**A target bulk modulus among crystals that contain vanadium**

Which of 11 crystals that contain vanadium has a bulk modulus of 149.13 GPa, within 6.00 GPa, is determined by calculating the bulk modulus for one candidate at a time with PET-OMAD-S in UPET.

Values of formation energy from earlier calculations are available for all candidates. They are given below.

```
candidate,structure,formation energy (eV/atom)
TiV2Si6,C222,-0.61
TaVN2,Imm2,-1.35
NbV2WGe8,Pmmm,-0.20
VW3Si7Ge,I4mm,-0.41
Ti2VCN2,Imm2,-1.44
TiVWSi6,P2,-0.56
V2Ru3Ge2,R3m,-0.35
V2Si3Ge,Amm2,-0.44
TaNbVN3,P3m1,-1.33
Ti3V3Al2C4,P3m1,-0.73
HfV3Si8,Amm2,-0.46
```

For crystals that contain vanadium, earlier results indicate that the bulk modulus is mostly lower where the formation energy is higher. Candidates are chosen accordingly. Calculation of the first candidate, Ti3V3Al2C4, yields 171.48 GPa. With the result too high, TiVWSi6 is calculated next, as its formation energy of -0.56 eV/atom is higher. The value obtained is 174.63 GPa. The value obtained for TiVWSi6 moved in the wrong direction, so the formation energy alone does not decide the outcome. Further candidates are calculated. A higher formation energy is sought because the last value is too high. The candidate V2Ru3Ge2 (-0.35 eV/atom) is taken and gives 217.87 GPa. A step away from the target is seen for V2Ru3Ge2, against the rule of thumb. The formation energy is thus not all that matters. The search is resumed. As the last value lies above the target, NbV2WGe8, with a higher formation energy of -0.20 eV/atom, follows. It yields 148.80 GPa. The crystal sought is thereby found, and no further candidates are examined.